The task is to find, among 9 crystals of three elements, a crystal whose volume per atom is 17.71 Å³. A deviation of 0.60 Å³ is allowed. The calculations use PBE in VASP 6.6.1, one crystal after another. The mean atomic mass is known in advance for each crystal. Here are the values.

| candidate | mean atomic mass (u) |
|---|---|
| Fe4BiP (P4mm) | 77.22 |
| Hf4Ni4Ge7 (I4/mmm) | 97.14 |
| Y12Fe6Pb (Im-3) | 84.69 |
| La7Mn2Zn (P4/mbm) | 114.76 |
| Mn3OsSi3 (Pnma) | 62.76 |
| AlCd2O4 (spinel) | 45.11 |
| Nb3Mo5N8 (Cm) | 54.41 |
| ZrHfSe4 (I-4m2) | 97.60 |
| Ca2Co3Sb4 (I4/mmm) | 82.67 |

For crystals of three elements, earlier results link the two properties: a higher mean atomic mass mostly comes with a larger volume per atom. This tells us which candidate to try. Start with Mn3OsSi3. Its volume per atom is 13.58 Å³. The value is below the target. The next candidate should have a higher mean atomic mass. We take Fe4BiP, whose mean atomic mass is 77.22 u. The result is 14.41 Å³. The result lies below the target. So we turn to Y12Fe6Pb, which has a higher mean atomic mass of 84.69 u. Its value is 24.57 Å³. A straight line through the last two results puts the target at a mean atomic mass of about 79.65 u. Of the crystals left, Ca2Co3Sb4 comes nearest, with 82.67 u. It gives 21.45 Å³. Summary of the search. Lower bound on the mean atomic mass: 77.22 u. Upper bound: 82.67 u. Both bounds follow from the results so far and the search rule. Untried candidates in this range: none. Closest result: Fe4BiP, with 14.41 Å³.